Our aim is to find the thickness of a film with (110) faces at which CdS (zinc blende) has a minimum direct gap of 1.75 eV, within 0.03 eV. To this end we carry out a series of rSCAN calculations in VASP 6.6.1. All crystal structures had first been relaxed with PBE, and the calculations were then carried out on those structures. We should keep in mind that runs are possible only at 4.2, 8.4, 12.6 and 16.8 Å.

We begin at 12.6 Å, where the calculation yields 1.86 eV. We are above the target and need a second point to see which way to go. At 8.4 Å the calculation gives 2.04 eV. Since the last step took us away from the target, we try 16.8 Å, on the opposite side, where the calculation gives 1.75 eV. The result therefore lies close enough to the target of 1.75 eV, and we stop after three runs.